Calculations with PET-MAD-S 1.6+D3(BJ) in UPET 0.3.1 were used to establish the share of Se replaced by Te at which In2SeS (R3m) attained a mean nearest-neighbour distance of 2.62 Å, with a tolerance of 0.01 Å. The grid of settings comprised 0, 33.3, 66.7 and 100 % only.

The first run, at 33.3 %, gave 2.60 Å.

A second run was needed to determine the direction, because the value was too low. At 100 % it gave 2.69 Å.

Since the results at 33.3 % and 100 % bracketed the target, 66.7 % was chosen next and gave 2.62 Å.

The result met the target of 2.62 Å within the tolerance, so no further runs were made.